## Finding the pressure at which BaZrO3 (cubic perovskite) has the volume per atom we want

The goal is a volume per atom of 14.495 Å³ for BaZrO3 (cubic perovskite), within 0.050 Å³. We look for the pressure that gives it. The runs use PBEsol in VASP. The catch is that runs exist for 0, 3, 6 and 12 GPa and for nothing in between.

We start at 12 GPa. The result is 13.806 Å³.

Right now we are too low. From physics, pressure lowers the volume per atom. So the next run should use 3 GPa. That run gives 14.460 Å³.

That is close enough to the target. The search took two runs.